**Screening crystals of space group P-4m2 that contain germanium by volume per atom**

Search among 12 crystals of space group P-4m2 that contain germanium for a volume per atom of 21.02 Å³, within 0.60 Å³. Each candidate is calculated separately with PBEsol, using VASP. Known in advance for every candidate: the mean atomic mass.

```
candidate	mean atomic mass (u)
Si2GeC	35.2
SiGePb2O8	53.6
GeSiC2	31.2
Ti2NiPtGe2	82.5
Si5Ge3	44.8
SiGe2Sn	73.0
GePb4C3	117.2
ZrNbGe2O8	38.1
Zr2Hf2SiGe3O16	43.4
TiGe3O8	32.8
GeC3	27.2
HfV2GeO8	40.1
```

Within crystals of space group P-4m2 that contain germanium, earlier results show that candidates with a higher mean atomic mass mostly have a larger volume per atom. The next candidate is chosen accordingly. We start with SiGePb2O8. The result is 25.45 Å³. To lower the result, Si2GeC is taken next, with a lower mean atomic mass of 35.2 u. It gives 14.89 Å³. Fitting a straight line to the last two results gives a mean atomic mass of roughly 45.9 u. Of those left, Si5Ge3 (44.8 u) is nearest, and its value is 20.94 Å³. The result is within the tolerance, so this is the crystal that was looked for.